At which pressure does the mean nearest-neighbour distance of Sr2VCoO6 (P4/mmm) come to 2.0077 Å, within 0.0020 Å? This is answered with calculations using PBEsol in Quantum ESPRESSO. The choice is limited to 0, 4, 8 and 16 GPa, because runs were possible only at these settings.

The search begins at 0 GPa, and the result there is 2.0248 Å. Up to this point the value was too high. It is known that pressure usually brings the atoms closer together, so the search moved to 8 GPa and obtained 2.0015 Å. The last two runs give a linear estimate of about 5.9 GPa. The nearest setting to this is 4 GPa, where the result is 2.0125 Å. Both 4 GPa and 8 GPa miss the target of 2.0077 Å, one from above and one from below, and no setting lies between them. The closer one is 4 GPa, which gave 2.0125 Å. Drawing a straight line between the two results gives about 5.7 GPa for the target.

For reference, the runs above are listed in the table below in the order they were performed.

\begin{tabular}{lr}
\hline
pressure (GPa) & mean nearest-neighbour distance (Å) \\
\hline
0 & 2.0248 \\
8 & 2.0015 \\
4 & 2.0125 \\
\hline
\end{tabular}